Using PBEsol in the unnamed code, I look for the biaxial strain in the (11-20) plane at which the band gap of ZnS (P6_3mc) equals 2.066 eV, within 0.020 eV. For this exercise, runs are possible at -0.8, 0, +0.8 and +1.6 % only.

At 0 %, the first result is 2.102 eV. Too high, but from one point I do not know which way to move. A second run at +1.6 % gives 1.913 eV. The runs at 0 % and +1.6 % lie on either side of the target. I pick +0.8 % between them and get 2.010 eV. No setting reaches the target within the tolerance. The neighbouring settings 0 % and +0.8 % give results on either side of 2.066 eV, but neither is close enough. The closest is 0 %, with 2.102 eV. A straight line between the two results reaches 2.066 eV at about +0.31 %.